At what biaxial strain in the (0001) plane is the mean nearest-neighbour distance of TiCrC2 (R-3m) equal to 2.101 Å, within 0.001 Å? PET-OMat-S calculations in UPET 0.3.1 give the answer. The available settings are 0, +0.5, +1 and +1.5 %, and no others can be run.

The search starts at 0 %, with a result of 2.085 Å. The value so far is too low. Since stretching a crystal usually moves its atoms apart, the next setting is +0.5 %. It gives 2.090 Å. A linear estimate from the last two runs puts the target near +1.60 %. The closest setting, +1.5 %, gives 2.101 Å. The result lies within the tolerance, so no further run is needed.